Target: mean nearest-neighbour distance of BaSrHfTiO6 (F-43m) equal to 2.16 Å, tolerance 0.01 Å. Variable: pressure. Method: CHGNet 0.3.0. Program: the chgnet package. Runs are available only at the following settings: 0, 5, 10, 15 and 20 GPa.

The first run is made at 0 GPa and gives 2.18 Å. Because pressure usually brings the atoms closer together, and the value obtained so far is too high, the search moves to 10 GPa. This run gives 2.14 Å. Assuming a linear dependence between the last two runs gives 5.0 GPa. The closest setting available, 5 GPa, yields 2.16 Å. This meets the target within the tolerance, which concludes the search.

Each run described above appears below, ordered by time of execution.

| pressure (GPa) | mean nearest-neighbour distance (Å) |
|---|---|
| 0 | 2.18 |
| 10 | 2.14 |
| 5 | 2.16 |